The task is to find which of 13 crystals of space group I4/mmm has a mean nearest-neighbour distance of 2.448 Å, give or take 0.040 Å. Each candidate is calculated in turn with PBEsol, using GPAW.

To guide the choice, the table below gives the mean atomic mass of each candidate, which is known in advance.

```
candidate   mean atomic mass (u)
Zr2Cu                      82.00
Mg2Sb                      56.79
ScAg2                      86.90
Nb2O5                      37.97
Au2Pd                     166.79
LuAu2                     189.64
Ca2Bi                      96.38
CsO2                       54.97
Li3Al                      11.95
MnCo2Ni4Pt                 75.33
Ti3VC4                     30.32
YNi2Si2                    52.49
TiBe12                     12.00
```

Among crystals of space group I4/mmm, a higher mean atomic mass has mostly gone together with a larger mean nearest-neighbour distance in earlier results, and the search makes use of this.

First in line is Ti3VC4, with a result of 2.119 Å. The result is below the target. Turning to a crystal with a higher mean atomic mass, we pick MnCo2Ni4Pt (75.33 u) and get 2.509 Å. Following a straight line through the latest pair of results gives a mean atomic mass of about 68.29 u. At 56.79 u, Mg2Sb is the closest candidate left, and it gives 2.936 Å. The rule of thumb does not hold for Mg2Sb, whose result moved away from the target. Other things besides the mean atomic mass matter, so the search continues. To bring the value down toward the target, we take Nb2O5, with a lower mean atomic mass of 37.97 u. Its result is 1.898 Å. A linear estimate from the two latest results suggests a mean atomic mass of roughly 47.94 u. Among those not yet tried, YNi2Si2 is nearest, with 52.49 u. Its result is 2.430 Å. With this, the target of 2.448 Å is met within the tolerance, and the search among the crystals is over.